Which of 14 crystals that contain sulfur has a band gap of 0.43 eV, within 0.10 eV? The band gap is calculated for one candidate at a time with HSE06@PBE in GPAW 26.7.0. Structural relaxation preceded the calculations and was done with PBE.

The mean atomic mass of each candidate is already known:

| candidate | mean atomic mass (u) |
|---|---|
| MgCdTeS (Cm) | 74.1 |
| Ge2Bi2Te4S (Cm) | 122.9 |
| ZnCd2TeS2 (Imm2) | 80.3 |
| Mg3HgS4 (P3m1) | 50.2 |
| AlH3S3 (P2_12_12_1) | 18.0 |
| Zn4TeSe2S (I-4) | 72.4 |
| AlInS3 (R32) | 47.6 |
| LiAlS2 (R3m) | 24.5 |
| Ca4Se3SO12 (Pm) | 31.1 |
| In4SeS3 (Pm) | 79.3 |
| CsRbAu6S4 (Cm) | 127.4 |
| WSBr (F-43m) | 98.6 |
| MgZnCd2S4 (Amm2) | 55.3 |
| LiBS2 (R3m) | 20.5 |

Candidates are selected according to a trend among crystals that contain sulfur: earlier results show that a higher mean atomic mass mostly goes with a smaller band gap. For LiBS2, the first candidate, the band gap comes out as 2.00 eV. To lower the result, Zn4TeSe2S, with a higher mean atomic mass of 72.4 u, is calculated next: 2.07 eV. Against the rule of thumb, Zn4TeSe2S lies further from the target, a sign that mean atomic mass is not all that counts. To lower the result, Ge2Bi2Te4S, with a higher mean atomic mass of 122.9 u, is calculated next: 0.44 eV. This meets the target of 0.43 eV within the tolerance, so the crystal is the one looked for.